The task is to find, among 11 crystals that contain tantalum, a crystal whose transverse speed of sound is 3.58 km/s to within 0.09 km/s. Each candidate is calculated separately using UPET with PET-OMat-S. Before choosing, I collected the volume per atom of each candidate from earlier calculations, as shown in the following table.

| candidate | structure | volume per atom (Å³) |
|---|---|---|
| TaNbCo6 | P4/mmm | 12.053 |
| TaSi7C8 | P3m1 | 10.962 |
| Ta2NiSnO8 | C2/m | 14.183 |
| Ta2W3Mo | Cmm2 | 16.726 |
| TaNi6Si3Ge3 | P-6m2 | 12.729 |
| Ta2AlIr | Pmmm | 16.294 |
| Ta2Co9W | R3m | 11.843 |
| ZrTaV2Si8 | C222 | 14.299 |
| TaCr2CN2 | P3m1 | 9.164 |
| HfTa2Si6 | C222 | 15.186 |
| TaNbC2 | P-6 | 12.326 |

Among crystals that contain tantalum, earlier results show that a larger volume per atom mostly goes with a lower transverse speed of sound. I let this guide which candidate to try.

The first calculation, for TaSi7C8, gives 5.09 km/s.

The value is above the target. I therefore chose HfTa2Si6, with its larger volume per atom of 15.186 Å³, and got 3.64 km/s.

With this result, I have found the crystal I was looking for, after two runs.